### Screening crystals that contain molybdenum for a target formation energy

To find which of 11 crystals that contain molybdenum came to a formation energy of -0.1435 eV/atom, within 0.0300 eV/atom, candidates were calculated singly in VASP 6.6.1 with PBEsol.

The candidates are listed below with their known mean atomic mass.

| candidate | structure | mean atomic mass (u) |
|---|---|---|
| Au2MoO4 | spinel | 79 |
| NbMo2N3 | I4/mmm | 54 |
| Ti2Ru3MoSi3 | Amm2 | 64 |
| W3MoSi7Ge | I4mm | 76 |
| CoWMo2 | C2/m | 109 |
| MoSnS4 | Imma | 57 |
| Mn3Pt2Mo3 | P-6m2 | 105 |
| TaNb2Co7Mo3 | R3m | 82 |
| PtIrRuMo3 | Amm2 | 129 |
| MgZnMo2O8 | P2 | 34 |
| NbAl3Mo4 | P4/mmm | 70 |

The choice of candidates followed earlier results for crystals that contain molybdenum, in which a higher mean atomic mass mostly came with a higher formation energy.

The first candidate was NbMo2N3, whose formation energy came out as -0.5982 eV/atom. Since the value fell short of the target, the next candidate was W3MoSi7Ge, with a higher mean atomic mass of 76 u. Its result was -0.4256 eV/atom. From the last two results, a straight line gave a mean atomic mass of about 112 u for the target. CoWMo2, at 109 u, was the nearest remaining crystal and gave 0.1746 eV/atom. Taking a linear estimate through the two latest results, the target corresponded to a mean atomic mass of about 92 u. TaNb2Co7Mo3 came nearest with 82 u and gave -0.1615 eV/atom. The search ended here, since this was the crystal that had been sought.